**Determination of the pressure that sets the minimum direct gap of AlB3N4 (Amm2)**

Calculations with rVV10 in VASP 6.6.1 determine which pressure brings the minimum direct gap of AlB3N4 (Amm2) to 2.69 eV, within 0.01 eV. The available settings are restricted to 0, 0.5, 1, 1.5 and 2 GPa.

At 1.5 GPa, the first calculation yields 2.63 eV. This is below the target. One run does not show which direction raises the value, so a second run is made at 0.5 GPa. It gives 2.66 eV. The last two runs define a straight line that meets the target at about −0.50 GPa. At 0 GPa, the nearest setting available, the result is 2.69 eV. This meets the target of 2.69 eV within the tolerance, and the search is complete after three runs.